### Target mean nearest-neighbour distance for Si11Ge5 (Pm): a search over biaxial strain in the (010) plane

I search for the biaxial strain in the (010) plane that brings the mean nearest-neighbour distance of Si11Ge5 (Pm) to 2.3758 Å ± 0.0020 Å, calculating with PET-OMAD-S in UPET. The settings I can compute are limited to -2, -1, 0, +1 and +2 %.

I start at −2 % and obtain 2.3430 Å. My current result is too low, and stretching a crystal usually moves its atoms apart. I therefore chose −1 % and obtained 2.3544 Å. The linear estimate from the last two runs is about +0.9 %. I run the closest setting, +1 %, and get 2.3748 Å. This meets the target within the tolerance, which ends the search after three runs.